Al4CoCu2Ir (P4mm): the biaxial strain in the (001) plane is sought at which the mean nearest-neighbour distance equals 2.5116 Å within 0.0006 Å. Runs use PBEsol in VASP 6.6.1. Runs are available only at -2.4, -1.2, 0, +1.2 and +2.4 %.

Run 1 at 0 % yields 2.5188 Å. Stretching a crystal usually moves its atoms apart. With the value too high, the next run uses −1.2 % and gives 2.5131 Å. The step was in the right direction but too small. At −2.4 %, further along, the result is 2.5117 Å. This is within tolerance. The search ends.